Minimum optical phonon frequency of NiO2 (single layer) as a function of biaxial strain in its plane

Calculations with PBEsol in Quantum ESPRESSO 7.5 are used to identify the biaxial strain in its plane that brings the minimum optical phonon frequency of NiO2 (single layer) to 480 cm⁻¹, within 1 cm⁻¹. For this purpose, computations are limited to the values -1.5, 0, +1.5 and +3 %.

An initial calculation at 0 % yields 501 cm⁻¹. The value exceeds the target, but one run gives no indication of the direction to take. A second run at +3 % gives 481 cm⁻¹. With this result the target of 480 cm⁻¹ is met within the tolerance, and the search is complete.